# The search for a given density among crystals of space group Fm-3m

The aim is to identify which of 14 crystals of space group Fm-3m has a density of 4.411 g/cm³, to within 0.600 g/cm³. The density is calculated with PBE in the unnamed plane-wave code, one candidate at a time.

The table below gives the mean atomic mass of the candidates, known before the search begins.

```
candidate,mean atomic mass (u)
WI6,135.0
AgSiBr6,76.9
Na3SbF6,30.5
CuW3,153.8
Au3Ir,195.8
Rb2TiNiC6N6,27.1
W3Mo,161.9
ZnSb3,107.7
HgSb3,141.5
SnTe3,125.4
Ca2YFeC6N6,23.8
NaBe6Hg,34.7
Ba2SnF6,56.4
Mo3Si,79.0
```

The choice of candidates draws on earlier results for crystals of space group Fm-3m, which indicate that a higher mean atomic mass mostly goes together with a higher density.

Starting with Na3SbF6, the calculated density is 2.948 g/cm³.

The result is below the target, which points to a crystal with a higher mean atomic mass. For NaBe6Hg, with a mean atomic mass of 34.7 u, the value obtained is 4.880 g/cm³.

The deviation from the target lies within the tolerance. This crystal is accordingly the one sought, found after two runs.